The target is a density of 7.069 g/cm³ for MoB2 (P6_3/mmc). A deviation of up to 0.007 g/cm³ is acceptable. We change the strain along [1-100] under uniaxial stress and calculate with r2SCAN in VASP 6.6.1. Keep in mind that only a few settings are available. They are 0, +0.75, +1.5 and +2.25 %.

At 0 %, the first calculation yields 7.117 g/cm³. The current value is too high. Here the physics helps, since stretching a crystal usually lowers its density. The next setting is therefore +1.5 %. It gives 7.048 g/cm³. From the last two runs, a linear estimate gives about +1.04 %. The nearest available setting is +0.75 %. It yields 7.082 g/cm³. The search ends without a match. The target is 7.069 g/cm³. It lies between the results for +0.75 % and +1.5 %, which are neighbouring settings. Neither result is within the tolerance. +0.75 % comes closest, with 7.082 g/cm³. By linear interpolation, the target would be reached at about +1.04 %.